**The mean nearest-neighbour distance of crystals of space group P4mm: a screening study**

Calculations with PET-OMat-S in UPET 0.3.1 are made one candidate at a time to find which of 11 crystals of space group P4mm has a mean nearest-neighbour distance of 2.661 Å, within 0.030 Å. Known values of mean atomic mass for all candidates are given below.

| candidate | mean atomic mass (u) |
|---|---|
| TiRu2WN2 | 77 |
| TiNbMo2O10 | 35 |
| Pd3PtSi4 | 78 |
| Mn2Cu2AsP | 57 |
| Hf2VMoN4 | 70 |
| Au5Pd3 | 163 |
| Fe5Co6NiPt2 | 77 |
| CaZrNi6B | 55 |
| ScTaFeCo | 85 |
| Al3CoNiRu | 50 |
| ScGe2SbTe2 | 95 |

The choice of candidates follows a trend seen in earlier results for crystals of space group P4mm, where a higher mean atomic mass mostly goes with a larger mean nearest-neighbour distance.

First, Fe5Co6NiPt2 is calculated. Its mean nearest-neighbour distance is 2.455 Å.

The result is too low. The next candidate, ScGe2SbTe2, has a higher mean atomic mass (95 u) and gives 2.954 Å.

A linear estimate based on the last two results points to a mean atomic mass of about 84 u, and ScTaFeCo, the nearest remaining candidate at 85 u, yields 2.640 Å.

The search ends here, since this crystal meets the target within the tolerance.